Identifying a crystal of specified maximum zone-centre phonon frequency without LO shift among crystals of space group P4/mmm

Among 11 crystals of space group P4/mmm, one with a maximum zone-centre phonon frequency without LO shift within 20.0 cm⁻¹ of 297.7 cm⁻¹ is sought. Calculations are performed with PBEsol in GPAW for a single candidate at a time. The volume per atom of each candidate is known from earlier calculations and is listed below.

<table>
<tr><th>candidate</th><th>volume per atom (Å³)</th></tr>
<tr><td>LiTlI2</td><td>31.570</td></tr>
<tr><td>HfTaC2</td><td>11.559</td></tr>
<tr><td>Al2CoNi</td><td>11.587</td></tr>
<tr><td>Ti2AlRu</td><td>14.905</td></tr>
<tr><td>MgInHC</td><td>12.500</td></tr>
<tr><td>Rb3I2Br</td><td>38.862</td></tr>
<tr><td>CdCuO2</td><td>11.230</td></tr>
<tr><td>Ti2ZnPd</td><td>15.112</td></tr>
<tr><td>TiIn</td><td>18.329</td></tr>
<tr><td>Fe2CoRh</td><td>12.104</td></tr>
<tr><td>SrLi4Se2I2</td><td>27.669</td></tr>
</table>

Earlier results for crystals of space group P4/mmm show that those with a larger volume per atom mostly have a lower maximum zone-centre phonon frequency without LO shift. This guides the choice of candidates. Starting with Fe2CoRh, one obtains a maximum zone-centre phonon frequency without LO shift of 272.8 cm⁻¹. As the result falls short of the target, the next candidate should have a smaller volume per atom. CdCuO2, at 11.230 Å³, is chosen and yields 499.0 cm⁻¹. As the result exceeds the target, the next candidate should have a larger volume per atom. Al2CoNi, at 11.587 Å³, is chosen and yields 385.0 cm⁻¹. The screening stops here without a result. Taken together, the computed values and the selection rule indicate a volume per atom between 11.587 Å³ and 12.104 Å³ for the wanted crystal, and none of the candidates still untried lies in that range. The value closest to the target of 297.7 cm⁻¹ was 272.8 cm⁻¹, obtained for Fe2CoRh.